We want to find the biaxial strain in the (0001) plane that brings the density of BaSrTi2O6 (R3m) to 5.72 g/cm³, within 0.02 g/cm³. The density is calculated with PBEsol, using VASP. Calculations can be run only at the following settings: -2, -1, 0, +1 and +2 %.

The first run, at −2 %, gives 5.81 g/cm³.

With the result too high, the choice of the next setting follows from the fact that stretching a crystal usually lowers its density. Running −1 % gives 5.73 g/cm³. The value falls within the tolerance of the target, which completes the search in two runs.